Worked exercise: from a list of 12 films that contain antimony, identify one with a work function of 4.613 eV, give or take 0.030 eV. The calculations use PBEsol in VASP 6.6.1 and are done one by one. From earlier calculations, the mean nearest-neighbour distance of each candidate is already known, as listed below.

| candidate | crystal structure | film | mean nearest-neighbour distance (Å) |
|---|---|---|---|
| In3SbP2(100) | – | 8 Å, P at the surface | 2.8798 |
| PdSb2(111) | Pa-3 | 7.5 Å | 2.7095 |
| ScNiSb(110) | half-Heusler | 6.4 Å | 2.5342 |
| CdAgSb(110) | half-Heusler | 4.6 Å | 2.7349 |
| OsSbSe(001) | P2_1/c | 8.8 Å | 2.4565 |
| Lu2Pt2BiSb(11-20) | R3m | 6.9 Å | 2.7410 |
| CoRuSi2Sb2(11-20) | R3m | 8.3 Å | 2.3694 |
| CuAg2Sb(100) | Pmn2_1 | 9.2 Å | 2.7026 |
| Cr2SbTe(11-20) | P-6m2 | 4.0 Å | 2.6515 |
| VSbSe4(110) | Imma | 5.2 Å | 2.3914 |
| ZnSnSb2(110) | I-42d | 6.7 Å | 2.6743 |
| TaGe2Sb(11-20) | R3m | 7.3 Å | 2.6373 |

Previous results for films that contain antimony suggest that a larger mean nearest-neighbour distance generally accompanies a smaller work function. The choice of candidate is guided by this.

1. The first candidate is PdSb2(111), whose work function comes out at 4.254 eV.
2. To bring the value up, we move to ScNiSb(110), whose mean nearest-neighbour distance of 2.5342 Å is smaller. Its result is 4.057 eV.
3. The result for ScNiSb(110) moved away from the target, against the rule of thumb, so the mean nearest-neighbour distance is not all that counts. The search goes on. To bring the value up, we move to CoRuSi2Sb2(11-20), whose mean nearest-neighbour distance of 2.3694 Å is smaller. Its result is 4.603 eV.

This is the crystal that meets the target of 4.613 eV, and we stop after three runs.